**Search over share of Si replaced by W for a wanted lattice parameter a of SiC (zinc blende)**

It was to be found at which share of Si replaced by W the lattice parameter a of SiC (zinc blende) comes to 4.7044 Å, within 0.0200 Å. For this, calculations were run with PBE in SIESTA 5.4.2. No runs can be made at settings other than 0, 25, 75 and 100 %.

First, a run at 75 % was made, giving 4.6443 Å.

Too low a value was obtained, and one run does not show which way to go. A second run at 25 % gave 4.5290 Å.

The last step went the wrong way, so 100 %, on the other side, was run next. It gave 4.7117 Å.

That meets the target: at 100 %, a value of 4.7117 Å was obtained, after three runs in total.